At which pressure does SrTi2PbO6 (I-42m) reach a minimum direct gap of 1.91 eV, within 0.01 eV? PBE calculations in CP2K answer this. All structures had been relaxed with PBEsol first. Runs are possible only at 0, 4, 8, 12 and 16 GPa.

The first run, at 16 GPa, gives 1.72 eV.

With the extreme setting the value is too low, which leaves settings on one side only. 8 GPa comes next and gives 1.82 eV.

The last two runs, joined by a straight line, point to about 0.8 GPa. At 0 GPa, the closest available, the result is 1.92 eV.

This is within the tolerance of the target, so the search ends.